# HfTiCl8 (P2): choice of share of Cl replaced by Br for a target lattice parameter c

For HfTiCl8 (P2), the share of Cl replaced by Br is varied until the lattice parameter c comes within 0.02 Å of 6.22 Å. All runs use PBE+D3(BJ) in VASP. No setting other than 0, 12.5, 62.5, 75 and 100 % is open for a run.

At 100 %, the first result is 6.56 Å. The first run sat at the edge of the available settings. It came out too high. Settings on only one side are left to try. The run with 62.5 % gives 6.36 Å. By a straight line through the last two results, the target lies at about 36 %. 12.5 % is the nearest setting that can be used. It gives 6.32 Å. The direction was right, the distance too short. A run at 0 % gives 6.21 Å. The result meets the target within the tolerance. No further runs are needed. By interpolation, exactly 6.22 Å corresponds to about 1.1 %.